The task is to find the biaxial strain in the (0001) plane at which Li2ZrN2 (P-3m1) has a band gap of 1.806 eV, within 0.010 eV. The calculations use LDA in VASP. Runs are possible only at -1.6, -0.8, 0, +0.8 and +1.6 %.

A first calculation at 0 % yields 1.689 eV. The result lies below the target. The direction is not yet known from a single run. A second run at +1.6 % gives 1.809 eV. This lies within the tolerance. The search ends after two runs.